There are 10 films that contain tin to choose from. We want one with a surface energy of 0.76 J/m², give or take 0.05 J/m². Each candidate is calculated in turn with r2SCAN in the unnamed code. The mean nearest-neighbour distance of every candidate is already known from earlier calculations. Here they are.

| candidate | crystal structure | film | mean nearest-neighbour distance (Å) |
|---|---|---|---|
| GeSn4Te5(110) | I4 | 13.9 Å | 2.9170 |
| AuSn(10-10) | NiAs type | 11.3 Å | 2.8103 |
| LaNi2SiSn(100) | I4mm | 4.3 Å | 2.3898 |
| BeSnAs2(110) | I-42d | 11.9 Å | 2.3365 |
| SnPbSe2(11-20) | R-3m | 8.7 Å | 2.7836 |
| BeAg2SnSe4(100) | I-4 | 11.8 Å | 2.3826 |
| Ni3Sn(100) | Pmmn | 10.5 Å | 2.5259 |
| SrSnS2(010) | P2_1/c | 17.5 Å | 2.6865 |
| GeSnSeS(11-20) | R3m | 6.0 Å | 2.4481 |
| Ca2SnO4(100) | Pbam | 5.7 Å | 2.1054 |

Earlier results give a useful hint, at least for films that contain tin. The mean nearest-neighbour distances and surface energies mostly move in opposite directions. So a candidate with a larger mean nearest-neighbour distance likely has a lower surface energy.

1. We start with GeSnSeS(11-20). The result is 0.32 J/m².
2. To bring the value up, we need a smaller mean nearest-neighbour distance. BeSnAs2(110) has 2.3365 Å and gives 0.84 J/m².
3. Draw a straight line through the last two points. It reaches the target at a mean nearest-neighbour distance of roughly 2.3537 Å. BeAg2SnSe4(100), at 2.3826 Å, is the closest match left. It gives 0.75 J/m².

That is close enough to 0.76 J/m². The search among the crystals ends here.